We're looking through 10 crystals of space group Fd-3m that contain sulfur for a lattice parameter a of 9.5407 Å, with a tolerance of 0.1000 Å. The lattice parameter a of each candidate is calculated with PET-OMat-S in UPET as we go. The table gives the mean atomic mass for all the candidates, known beforehand.

```
candidate  mean atomic mass (u)
RbOs2S6                    73.1
MnS2                       39.7
Ni3S4                      43.5
Zn3S4                      46.3
CsOs2S6                    78.4
Pt3S4                     101.9
KOs2S6                     68.0
SnS2                       60.9
Sn2SeS                     87.1
ZrS2                       51.8
```

So for crystals of space group Fd-3m that contain sulfur, earlier results say the mean atomic mass and the lattice parameter a mostly rise together. A higher mean atomic mass tends to mean a larger lattice parameter a, and we pick on that basis.

We start with CsOs2S6, whose lattice parameter a comes out as 12.2127 Å. The result exceeds the target, and the search turns to a lower mean atomic mass. The choice is MnS2, at 39.7 u, which yields 9.5899 Å. This is the crystal that meets 9.5407 Å, and we stop.